Calculations with PBEsol in VASP were used to find which of 8 cadmium-doped crystals has a change in volume per atom of 1.13 %, within 0.07 %. We calculated one candidate at a time. Earlier calculations provide the distance to the site's neighbours for every candidate. These values are given in the following table.

\begin{tabular}{lrrr}
\hline
candidate & crystal structure & defect & mean distance to neighbours (Å) \\
\hline
LaPtSb & half-Heusler & Cd-doped, cell of 24 atoms & 3.015 \\
MgZn3Se2S2 & P3m1 & Cd-doped, cell of 32 atoms & 2.579 \\
AlSb & zinc blende & Cd-doped, cell of 54 atoms & 2.752 \\
In & fcc & Cd-doped, cell of 27 atoms & 3.284 \\
Li5In4 & P-3m1 & Cd-doped, cell of 36 atoms & 3.075 \\
AlGaIn2As4 & R3m & Cd-doped, cell of 32 atoms & 2.594 \\
Ni3Pb2S2 & R-3m & Cd-doped, cell of 28 atoms & 2.804 \\
Al2CuAu & P2\_1/m & Cd-doped, cell of 32 atoms & 2.832 \\
\hline
\end{tabular}

In earlier results for cadmium-doped crystals, crystals whose distance to the site's neighbours is larger mostly have a smaller change in volume per atom. We rely on this trend when selecting candidates. We started with Cd-doped AlSb, which gave 0.42 %. The value was too low. The next candidate, Cd-doped MgZn3Se2S2, has a smaller distance to the site's neighbours of 2.579 Å, and it gave 1.58 %. Drawing a straight line through the last two results gives a distance to the site's neighbours of about 2.646 Å for the target. We chose Cd-doped AlGaIn2As4, at 2.594 Å, and obtained 0.89 %. After three runs, no candidate met the search criterion. The values obtained, together with the selection rule, place the distance to the site's neighbours of the sought crystal between 2.579 Å and 2.594 Å. No remaining untested crystal has a distance to the site's neighbours in that range. The nearest value, 0.89 %, was obtained for Cd-doped AlGaIn2As4.